Screening of crystals that contain selenium for a target mean nearest-neighbour distance

Among 13 crystals that contain selenium, a crystal with a mean nearest-neighbour distance of 2.59 Å, within 0.02 Å, is sought. Candidates are calculated one after the other with PBE in CP2K 2026.2. For all candidates, the mean atomic mass is known in advance. The values are given in the following table.

| candidate | structure | mean atomic mass (u) |
|---|---|---|
| Zn6Te4SeS | P3 | 84.5 |
| MgPbSe2 | I4/mcm | 97.4 |
| ZrWSe5 | I4mm | 95.7 |
| Hg3TeSeS | P3m1 | 140.1 |
| Cu2AuAsSe3S | Cm | 83.5 |
| NbBiSe4 | Cmmm | 103.0 |
| InAuSe2 | I4/mcm | 117.4 |
| HgPbSeS | Pmm2 | 129.7 |
| Zr2HfTiSe8 | P-42m | 86.7 |
| AlInSe3 | R3c | 75.7 |
| KScHf2Se6 | Amm2 | 91.5 |
| Hg2TeSe | P3m1 | 151.9 |
| KTeSeO6 | Imma | 38.0 |

In choosing candidates, use is made of earlier results for crystals that contain selenium, in which a larger mean nearest-neighbour distance was mostly found where the mean atomic mass was higher. A first calculation was made for InAuSe2, giving 2.79 Å. That is too high, so the next candidate should have a lower mean atomic mass: Zr2HfTiSe8, with a mean atomic mass of 86.7 u. It gives 2.60 Å. Since this crystal meets the target, it is taken as the result of the search, which required two runs.